### Adjusting biaxial strain in the (0001) plane to reach a chosen band gap in LaLuO3 (P3m1)

This search varies the biaxial strain in the (0001) plane for LaLuO3 (P3m1). The target band gap is 4.07 eV, within 0.01 eV. Each run is a calculation with PBEsol in VASP. Calculations can be done at -0.75, 0, +0.75 and +1.5 % and at no other setting.

The first run, at 0 %, gives 4.14 eV. Above the target. One point gives no direction. Second run at -0.75 %: 4.16 eV. This moved away from the target. Going the other way, to +1.5 %, gives 4.07 eV. This matches 4.07 eV within the tolerance. The search stops after three runs.